## Matching a required minimum direct gap within a set of crystals that contain tellurium

This search targets a minimum direct gap of 1.35 eV (within 0.06 eV) among 13 crystals that contain tellurium. I calculate candidates one by one with r2SCAN+D4 in the unnamed plane-wave code.

Earlier calculations give the mean nearest-neighbour distance for each candidate, as summarised below.

| candidate | mean nearest-neighbour distance (Å) |
|---|---|
| B2Te5 (I4/m) | 2.3873 |
| Bi3SbTe3Se3 (R3m) | 2.9797 |
| ZnCdTe2 (P3m1) | 2.7084 |
| Mg2Zn3Te5 (R3m) | 2.6741 |
| MgCd5Te4Se2 (P3m1) | 2.7364 |
| In6Te2Se3S (Cm) | 2.6439 |
| TeH8C13 (P2/c) | 1.1999 |
| ZnTe (zinc blende) | 2.6361 |
| In2Te5 (I4/m) | 2.8580 |
| BeCd5Te4Se2 (P3m1) | 2.6541 |
| Ga4TeSe2S (P3m1) | 2.4523 |
| ZnBe3TeSe2S (Cm) | 2.2401 |
| Bi2Te3 (R3m) | 3.0998 |

In earlier results for crystals that contain tellurium, candidates with a larger mean nearest-neighbour distance mostly showed a smaller minimum direct gap. I choose the next candidate accordingly.

For the first candidate, Mg2Zn3Te5, the calculation gives 1.97 eV. Too high. A crystal with a larger mean nearest-neighbour distance comes next, namely Bi2Te3 at 3.0998 Å, which gives 0.62 eV. From a linear estimate based on the last two results, I expect the target near a mean nearest-neighbour distance of 2.8696 Å. The nearest remaining candidate is In2Te5, at 2.8580 Å, which yields 1.31 eV. In2Te5 meets the target with 1.31 eV, reached after three runs.